Using CP2K 2026.2 with PBEsol, we search for the share of O replaced by S at which the mean nearest-neighbour distance of NbBO4 (I4_1/amd) equals 1.9176 Å to within 0.0200 Å. Calculations can be run only at the settings 0, 12.5, 87.5 and 100 %.

Our starting point is 0 %. There the result is 1.5724 Å. Since the first run sat at an extreme setting and gave too low a value, only one direction is left to search. The next run used 12.5 %. It gave 1.6063 Å. We moved in the right direction but did not go far enough. The next run is at 87.5 %, further on, and gives 1.9059 Å. Since this falls within the tolerance, the search ends after three runs.